Crystals of space group R3m: finding a match for a target density

Out of 13 crystals of space group R3m, which one has a density of 3.7 g/cm³, within 0.1 g/cm³? We calculate density one candidate at a time with r2SCAN in the unnamed code. Here's the mean atomic mass of each candidate, which we already know:

| candidate | mean atomic mass (u) |
|---|---|
| Al2GaTlBAs5 | 71 |
| Zn2Pb2As3P | 100 |
| ZnHgSeS | 94 |
| GeC | 42 |
| Mg2SeS | 40 |
| Al3In2AsP4 | 51 |
| Cd5Se2S3 | 82 |
| KNaNb2O6 | 34 |
| In2SbP | 96 |
| Ga2In2As3N | 76 |
| Al2PN | 25 |
| Ga4InAs4N | 71 |
| ScIn3N4 | 56 |

Looking at earlier results for crystals of space group R3m, we see that a higher mean atomic mass usually comes with a higher density. That tells us where to look.

1. First up is Mg2SeS: 2.7 g/cm³.
2. This is too low. A crystal with a higher mean atomic mass is next. This is Al3In2AsP4, with a mean atomic mass of 51 u. It gives 3.7 g/cm³.

That matches the target of 3.7 g/cm³ within the tolerance, so this crystal is the one we wanted.